Finding the thickness of a film with (100) faces that gives AlInAsP (Pmn2_1) the wanted ionisation energy

What we want is the thickness of a film with (100) faces at which AlInAsP (Pmn2_1) has an ionisation energy of 5.531 eV, give or take 0.010 eV. To find it, we run PBEsol calculations in GPAW. One thing to keep in mind is that the structures were relaxed beforehand with a different method, r2SCAN. Here the choice is fixed in advance: a run is possible at 4.1, 6.1, 8.2 and 10.2 Å and at no other setting.

We start at 10.2 Å and get 5.275 eV. Because the first run used an extreme setting and undershot, every remaining candidate lies on the same side. Next up is 6.1 Å, and it comes out at 5.340 eV. Still short of the target after that step, so the next run goes further, to 4.1 Å. It gives 5.532 eV. That is within the tolerance, so we stop.